**Y2Sc5GaN8 (P4/mmm): setting the strain normal to the plane by varying the biaxial strain in the (001) plane**

For Y2Sc5GaN8 (P4/mmm), the biaxial strain in the (001) plane is sought at which the strain normal to the plane comes to -0.615 % (within 0.100 %). Calculations with SevenNet-l3i5 in SevenNet were used for this. Apart from -2, -1, +1 and +2 %, no settings are accessible to the runs.

Starting at -2 %, the result is 1.354 %.
The value so far is too high. Since a crystal that is stretched in a plane usually gets thinner across it, the next run uses -1 %, which gives 0.655 %.
A linear estimate from the last two runs puts the target at about +0.8 %. The closest setting available, +1 %, was used and gives -0.601 %.
This falls within the tolerance, so the search is complete after three runs.